A target transverse speed of sound among crystals that contain hafnium

Among 14 crystals that contain hafnium, the aim is one with a transverse speed of sound of 2.0 km/s, give or take 0.1 km/s. The transverse speed of sound is calculated with SevenNet-l3i5+D3(BJ) in SevenNet for one candidate after another.

Each candidate comes with a known mean atomic mass, shown in the following table.

```
candidate	mean atomic mass (u)
BaLa2HfO6 (P2_1/c)	69.0
HfSiC2 (P3m1)	57.6
Ca2HfSnO6 (P2_1/c)	47.3
HfRhBi (half-Heusler)	163.5
ZrHfO4 (P2_1/c)	55.6
HfSi2SnO8 (I-4m2)	40.1
Ba3Hf2SnO9 (P-3m1)	68.8
ZrHfSn2O8 (C222)	52.9
Ba3HfTi2O9 (Amm2)	55.3
Zr4HfO10 (I4/mmm)	46.9
HfSi5N8 (R-3m)	30.8
Hf2SiGeO8 (I-4)	48.8
Ba2HfTiSe6 (Fm-3m)	97.5
Y2HfTiO7 (Cm)	46.9
```

Previous results offer a hint for crystals that contain hafnium: where the mean atomic mass is higher, the transverse speed of sound is mostly lower.

The first candidate is ZrHfSn2O8, and its transverse speed of sound comes out as 2.5 km/s. Above the target, then. Next in line is BaLa2HfO6, chosen for its higher mean atomic mass of 69.0 u, and it gives 2.6 km/s. The result for BaLa2HfO6 moved away from the target, against the rule of thumb, so mean atomic mass is not all that counts. The search goes on. Since the value is above the target, Ba2HfTiSe6 follows, its mean atomic mass of 97.5 u being higher. It returns 2.0 km/s. That matches the target of 2.0 km/s, so this crystal is the one sought.